The aim of this numerical experiment is to find, among 13 sheets that contain platinum, one whose ionisation energy is 8.397 eV within 0.080 eV. The ionisation energy is calculated with HSE06 in VASP 6.6.1, one candidate at a time. All calculations start from crystal structures that had been relaxed beforehand with r2SCAN. Values of the band gap from earlier calculations are available for all candidates and are listed below.

\begin{tabular}{lr}
\hline
candidate & band gap (eV) \\
\hline
Pt2SnS6 & 2.391 \\
HfPt2SnS8 & 1.950 \\
PtSnSe2S2 & 2.105 \\
PtSe2 & 1.929 \\
TiPt2TeSe4S & 0.746 \\
PtO2 & 3.388 \\
Pt3Te4S2 & 0.870 \\
PtS2 & 2.673 \\
Pt2SnTe4S2 & 1.604 \\
HfPtS4 & 1.690 \\
Pt2SnSe6 & 1.770 \\
Pt2SnSe4S2 & 2.453 \\
Pt2SnTe6 & 0.852 \\
\hline
\end{tabular}

Earlier results for sheets that contain platinum show that those with a larger band gap mostly also have a higher ionisation energy, and this guides the choice of the next candidate.

We begin with Pt2SnS6, and the calculation gives 6.800 eV.

This is too low, so the next candidate should have a larger band gap. We choose PtS2, whose band gap is 2.673 eV, and obtain 7.044 eV.

Since the result lies below the target, we turn to a crystal with a larger band gap, namely PtO2 at 3.388 eV. It gives 8.350 eV.

Since the value falls inside the tolerance, the search ends here with this crystal as the one sought.